A search was made for the biaxial strain in the (0001) plane that brought the maximum zone-centre phonon frequency without LO shift of MoTeS (R3m) to 413 cm⁻¹, within 1 cm⁻¹, using calculations with PBE+D3(BJ) in VASP. No settings other than -3, -1.5, 0, +1.5 and +3 % could be used for the runs.

The search began at 0 %, where the result was 410 cm⁻¹. The value was below the target. To establish the direction of change, a second run was made at -3 %, and it gave 424 cm⁻¹. With the target enclosed by the runs at -3 % and 0 %, the next calculation was carried out at -1.5 % and yielded 417 cm⁻¹. Although the settings -1.5 % and 0 % were neighbours whose results enclosed the target of 413 cm⁻¹, neither result fell within the tolerance. The nearest value, 410 cm⁻¹, came from 0 %. A linear estimate between the two put the target at about -0.6 %.